**The electron affinity as a selection criterion for films with (100) faces that contain oxygen**

The electron affinity is to be calculated with r2SCAN in VASP 6.6.1, one crystal at a time, until one of 9 films with (100) faces that contain oxygen is found with a value of 3.4 eV, within 0.1 eV. The structures used here had been relaxed beforehand with a different method, PBEsol. The band gap of each candidate is known from earlier calculations and is listed in the table below.

```
candidate        crystal structure                    film  band gap (eV)
Zn2GeSn2O8(100)               C2/m                  15.6 Å          2.242
ZrO2(100)                   Pca2_1                   5.3 Å          4.227
TiO2(100)                   rutile                  11.5 Å          2.473
SiGeN2O(100)                  P2_1                   9.6 Å          3.459
HfSiO4(100)                 P4/nbm                  10.1 Å          4.496
Y3P3S2O10(100)                   –  10 Å, S at the surface          3.277
Ca2SnO4(100)                  Pbam                   8.6 Å          2.118
NbAlO4(100)                   C2/m                  11.6 Å          3.798
Hf3SiO8(100)                  Cmmm                   9.9 Å          2.295
```

For films with (100) faces that contain oxygen, earlier results suggest that the band gap and the electron affinity mostly move in opposite directions. Candidates with a larger band gap are therefore expected to have a smaller electron affinity. We start with NbAlO4(100). Its electron affinity comes out as 4.3 eV. The value is too high, so the search turns to a larger band gap: HfSiO4(100), at 4.496 eV, gives 3.4 eV. The search stops at HfSiO4(100), whose value of 3.4 eV is close enough to 3.4 eV. It took two runs.